Aim: to find the strain along [001] under uniaxial stress at which the density of Ta2O5 (Pmmn) reaches 7.71 g/cm³, within 0.02 g/cm³. Method: PET-OMAD-S calculations in UPET 0.3.1. Only the settings -3, -1.5, +1.5 and +3 % are available for the calculations.

An initial run at +3 % returns 7.47 g/cm³. At this stage the result is too low, and stretching a crystal usually lowers its density. Setting -1.5 % is therefore run next. It gives 7.71 g/cm³. This is within the tolerance, and the search ends.